# Worked exercise: searching single layers that contain bromine for a given ionisation energy

Among 11 single layers that contain bromine, one with an ionisation energy of 8.0 eV, within 0.1 eV, is to be found. Candidates are calculated one by one with HSE06 in VASP 6.6.1. These calculations start from structures that had already been relaxed with PBE+D3(BJ). The table below lists the band gap for each candidate, taken from earlier calculations.

| candidate | band gap (eV) |
|---|---|
| ZrBrN | 2.6 |
| TiBrN | 1.6 |
| GaCuBr4 | 1.7 |
| MgGeBr6 | 2.6 |
| MgBr2 | 6.1 |
| LiCuBr2 | 4.1 |
| CdBr2 | 4.5 |
| SbBr3 | 3.2 |
| Mg2BrCl3 | 6.9 |
| NbIBrO | 1.9 |
| AuBr | 3.0 |

For single layers that contain bromine, earlier results suggest that the ionisation energy tends to be higher when the band gap is larger. We let this guide the search. A calculation for GaCuBr4 comes first and yields 6.3 eV. The value falls short, which points to a crystal with a larger band gap. For LiCuBr2 (band gap 4.1 eV) the calculation yields 6.7 eV. Since the value is too low, we look for a larger band gap. Mg2BrCl3, at 6.9 eV, gives 8.8 eV. From a straight line through the last two results we estimate a band gap of 5.8 eV. The nearest candidate left is MgBr2, with 6.1 eV, giving 8.2 eV. We are above the target, so we move to CdBr2, with a smaller band gap of 4.5 eV. Its result is 8.0 eV. That matches the target of 8.0 eV, and the search is complete.